### Searching crystals of three elements for a chosen formation energy

We ask which of 13 crystals of three elements has a formation energy of -3.27 eV/atom, within 0.10 eV/atom. The formation energy is calculated with LDA in SIESTA, one candidate at a time.

Each candidate's mean nearest-neighbour distance is known from earlier calculations. These values are shown below.

| candidate | structure | mean nearest-neighbour distance (Å) |
|---|---|---|
| Hf3AlN | Cmcm | 2.3283 |
| Ba3P2O8 | R-3m | 1.7993 |
| In3As2P | C222 | 2.5759 |
| TaNbS5 | I4mm | 2.2918 |
| WPI | P-6m2 | 2.6109 |
| HfSnSe4 | Cmmm | 2.6149 |
| Bi4Te3Se3 | P2/m | 2.9711 |
| HfTi2N3 | C2/m | 2.0926 |
| CdCuO2 | P-4m2 | 2.0020 |
| InAgS2 | I-42d | 2.4745 |
| TiSnTe4 | Imma | 2.7887 |
| ZrTi3S8 | P2/m | 2.4158 |
| Ca2TaO4 | Cmce | 2.0611 |

For crystals of three elements, earlier results indicate that the formation energy is mostly higher where the mean nearest-neighbour distance is larger. This relation helps in choosing which candidate to try.

The search starts with WPI, whose formation energy is found to be 0.11 eV/atom.

This is too high, so a crystal with a smaller mean nearest-neighbour distance is chosen next: Ba3P2O8, with a mean nearest-neighbour distance of 1.7993 Å. It gives -3.31 eV/atom.

This crystal is therefore the one being looked for, and the search stops.